Here is our question. Which of 11 films that contain sulfur has an electron affinity of 1.40 eV, within 0.10 eV? We calculate the electron affinity for one candidate at a time, using PBEsol in SIESTA 5.4.2. Before these calculations, the structures were relaxed. The method used for that step was r2SCAN. Here is a table of the band gap for all candidates. The values come from earlier calculations.

| candidate | crystal structure | film | band gap (eV) |
|---|---|---|---|
| MgPbSeS(11-20) | P-6m2 | 9.9 Å | 1.07 |
| Pb2SeS(100) | P4/nmm | 8.6 Å | 1.10 |
| ZnS(11-20) | wurtzite | 3.8 Å | 3.69 |
| Cu2S(001) | P4_32_12 | 5.2 Å | 1.28 |
| Lu4S5O(100) | C2 | 19.6 Å | 2.30 |
| Li2GePbS4(100) | I-42m | 9.7 Å | 1.87 |
| LaSO(110) | Cmce | 8.0 Å | 1.98 |
| CdHgTeS(11-20) | R3m | 4.4 Å | 1.99 |
| Sn3TeSeS(11-20) | P3m1 | 6.4 Å | 0.57 |
| CaSO4(100) | Cmcm | 7.0 Å | 5.97 |
| Cd5TeSe2S2(100) | I-4m2 | 8.6 Å | 1.29 |

The band gap is a good guide here. For films that contain sulfur, earlier results show that a larger band gap mostly means a smaller electron affinity. We choose candidates with this in mind.

The search starts at MgPbSeS(11-20). There the electron affinity is 4.09 eV. The result is above what we want. We turn to ZnS(11-20), which has a larger band gap of 3.69 eV. Its calculation gives 2.75 eV. The value lies above the target. The next candidate should have a larger band gap. CaSO4(100) has 5.97 eV, and it gives 1.35 eV. Here we have found the crystal we were looking for. No more candidates need checking.